## Value of the biaxial strain in the (001) plane for a chosen minimum direct gap in Li5HfP3 (C2/c)

Which biaxial strain in the (001) plane gives Li5HfP3 (C2/c) a minimum direct gap of 1.10 eV, within 0.01 eV? Runs with PBE in SIESTA 5.4.2 settle the question. Calculations are available only at the following settings: -2.4, -1.6, -0.8 and 0 %.

The first run, at 0 %, gives 1.07 eV. Because the first setting lay at the limit of the range and the value came out too low, only one side is left to search. The run at -1.6 % gives 1.14 eV. A straight line through the two latest runs gives about -0.69 %. Rounded to the nearest setting, -0.8 %, the run yields 1.10 eV. The result meets the target of 1.10 eV within the tolerance, so no further run is needed. The search took three runs.